This search covers 11 crystals that contain potassium. The target band gap is 1.35 eV, with a tolerance of 0.10 eV. One candidate at a time is calculated with PBE+D3, using CP2K 2026.2. The crystal structures had been relaxed beforehand with a different method, PBE.

The mean atomic mass of all candidates is already available. It is listed below.

| candidate | structure | mean atomic mass (u) |
|---|---|---|
| KAu2Br3 | Cmcm | 112 |
| KAu3S2 | C2/m | 116 |
| K3NaAu8 | P3m1 | 143 |
| KSb | P2_1/c | 80 |
| KNa3Au8 | P3m1 | 140 |
| KAu2 | P6_3/mmc | 144 |
| K2AgCl3 | I4/mmm | 49 |
| K4ZnP2 | R-3m | 41 |
| KAuO2 | Cmcm | 67 |
| Rb3KCd4Cl12 | Im-3m | 59 |
| KNaAu4 | P6_3mc | 142 |

Earlier results for crystals that contain potassium show a pattern. Those with a higher mean atomic mass mostly have a smaller band gap. This guides our choice among them. We start with KNa3Au8. The calculation gives 0.00 eV. The value is too low. We therefore choose a crystal with a lower mean atomic mass. That crystal is KSb, with 80 u. It gives 0.65 eV. Since the result is too low, the next candidate has a lower mean atomic mass. It is K2AgCl3, whose mean atomic mass is 49 u. The calculation gives 2.39 eV. By a straight line through the last two results, the target lies near a mean atomic mass of 68 u. We take KAuO2, whose mean atomic mass of 67 u is closest among those left. It gives 1.39 eV. This crystal meets the target within the tolerance. No further candidates are needed.